Runs with LDA (VWN) in FLEUR MaX-R8.1 are used to find the biaxial strain in its plane at which the density of states near the Fermi level of FeBr2 (single layer) equals 1.132 states/eV per atom within 0.010 states/eV per atom. Before these calculations, the crystal structures had been relaxed with PBEsol. Calculations are available only at the following settings: 0, +1, +2 and +3 %.

We start at 0 % and obtain 0.925 states/eV per atom.

Starting at an extreme setting gave a value below the target. The remaining candidates therefore all lie on one side, and +1 % is tried next. The result is 0.987 states/eV per atom.

From the last two runs, a linear estimate gives about +3.3 %. The closest available setting, +3 %, yields 1.128 states/eV per atom.

The search is complete, since the result now meets the target of 1.132 states/eV per atom within the tolerance. It used three runs.